Goal: find one of 12 films with (11-20) faces with a surface energy of 0.383 J/m², within 0.060 J/m². Candidates are calculated one by one with PET-OMat-S in UPET. Earlier calculations give the mean nearest-neighbour distance of every candidate. The values are listed below.

| candidate | crystal structure | film | mean nearest-neighbour distance (Å) |
|---|---|---|---|
| AlBN2(11-20) | R3m | 7.2 Å | 1.63 |
| CoPd(11-20) | R-3m | 5.4 Å | 2.46 |
| NiCuSb2(11-20) | P-3m1 | 4.0 Å | 2.49 |
| LiNbO3(11-20) | R3c | 5.2 Å | 1.90 |
| WSiC2(11-20) | R3m | 7.7 Å | 1.89 |
| LiAlS2(11-20) | P3m1 | 9.4 Å | 2.23 |
| GaAlN2(11-20) | R3m | 7.8 Å | 1.87 |
| Al3GaSb4(11-20) | R3m | 8.8 Å | 2.68 |
| Al2BiAs(11-20) | R3m | 8.6 Å | 2.55 |
| AlAs(11-20) | wurtzite | 12.1 Å | 2.46 |
| Al3GaInP5(11-20) | R3m | 7.8 Å | 2.37 |
| TaNbN2(11-20) | P-6m2 | 6.0 Å | 2.09 |

In earlier results for films with (11-20) faces, the mean nearest-neighbour distance and the surface energy mostly move in opposite directions. A larger mean nearest-neighbour distance points to a lower surface energy. This guides the search.

The first candidate is Al3GaInP5(11-20). Its surface energy comes out as 0.742 J/m². The result is above the target. Next is Al2BiAs(11-20), whose mean nearest-neighbour distance is larger, at 2.55 Å. It gives 0.395 J/m². This crystal meets the target of 0.383 J/m². The search ends here.